The question for this entry: at which biaxial strain in the (100) plane does the maximum zone-centre phonon frequency without LO shift of SiSn (Pmma) reach 471.48 cm⁻¹, within 0.70 cm⁻¹? We answer it with GFN1-xTB calculations in tblite. Only -3.6, -2.4, -1.2 and 0 % are available as settings for a run.

We start at 0 % and get 459.87 cm⁻¹. The first run sat at one end of the available range and came out too low, so only settings on one side remain. The next run uses -1.2 % and gives 466.72 cm⁻¹. A straight line through the last two runs reaches the target at about -2.0 %. The nearest setting we can use is -2.4 %, and it gives 471.54 cm⁻¹. That is close enough to 471.48 cm⁻¹ to count, so the search ends after three runs.